SiO2 (rutile): the thickness of a film with (100) faces is sought at which the electron affinity equals 4.27 eV within 0.01 eV. Runs use PBE in CP2K. Before these calculations, all structures had been relaxed with PBEsol. Runs are available only at 4.2, 6.3, 8.4 and 10.5 Å.

The first run, at 4.2 Å, gives 4.42 eV. Run one sat at the edge of the available settings and came out too high. With one side left to search, 8.4 Å is next. Result: 4.31 eV. The value moved toward the target without reaching it, so the next run goes further, to 10.5 Å. It gives 4.27 eV. The target is 4.27 eV, and this result is within tolerance. The search ends after three runs.